Tuning the strain normal to the plane of ZrMo3S8 (Imm2) by biaxial strain in the (010) plane

This search looks for the biaxial strain in the (010) plane that brings the strain normal to the plane of ZrMo3S8 (Imm2) to 0.93 %. A deviation of up to 0.09 % is accepted. All runs use rev-vdW-DF2 in VASP. Only the settings -2, -1, +1 and +2 % were available for the runs.

We begin at +1 %. The result is -0.43 %.

The result so far is too low. It is known that a crystal that is stretched in a plane usually gets thinner across it. The next run therefore uses -1 %. It gives 0.43 %.

The last two runs suggest, on a straight line, a setting of about -2.2 %. The closest available choice is -2 %, which gives 0.88 %.

The result is within the tolerance. No further runs are needed.